The task was to find the share of Sn replaced by Pb that brought the lattice parameter c of CsSnI3 (P4/mbm) to 6.4446 Å, within 0.0040 Å. Calculations were done with PBE in CP2K. Only the settings 0, 25, 50, 75 and 100 % were accessible to the calculations.

The search began at 75 %, with a result of 6.5116 Å. Too high, with no direction known from one run: the next run was at 25 % and gave 6.4674 Å. The direction was right but the step too small, so we tried 0 %. This gave 6.4437 Å. That result lay close enough to the target of 6.4446 Å, so no further runs were made. Interpolated between the runs, 6.4446 Å itself corresponded to about 0.9 %.

The table below lists all runs described above, in the order in which they were made.

```
share replaced (%)	c (Å)
75	6.5116
25	6.4674
0	6.4437
```